In this protocol the longitudinal speed of sound of 11 crystals of space group P3m1 that contain silver is calculated one crystal after the other with PET-OMAD-S in UPET until one of them reaches 4.835 km/s within 0.070 km/s.

The following table lists the volume per atom of each candidate, as known from earlier calculations.

\begin{tabular}{lr}
\hline
candidate & volume per atom (Å³) \\
\hline
AlAgS2 & 17.9 \\
AlCuAg & 14.6 \\
InAg2Au & 18.1 \\
CuAgPdBi & 18.4 \\
InAg4Au2Sn & 18.5 \\
Ag2ICl & 29.5 \\
GaAgTeSe & 22.1 \\
NaAgCl2 & 21.1 \\
AgGaS2 & 18.4 \\
InCuAg2 & 16.9 \\
InAgAu2 & 18.2 \\
\hline
\end{tabular}

The choice of candidate follows a trend seen in earlier results for crystals of space group P3m1 that contain silver: where the volume per atom is larger, the longitudinal speed of sound is mostly lower. We begin with Ag2ICl, and the calculation gives 2.670 km/s. This is too low, so the next candidate should have a smaller volume per atom. We choose InAg4Au2Sn, whose volume per atom is 18.5 Å³, and obtain 3.137 km/s. The result is below the target, so we continue with InCuAg2, a candidate with a smaller volume per atom (16.9 Å³), and obtain 3.727 km/s. Since the result lies below the target, we turn to a crystal with a smaller volume per atom, namely AlCuAg at 14.6 Å³. It gives 4.875 km/s. That agrees with the target of 4.835 km/s closely enough, so this is the crystal in question, and the search stops.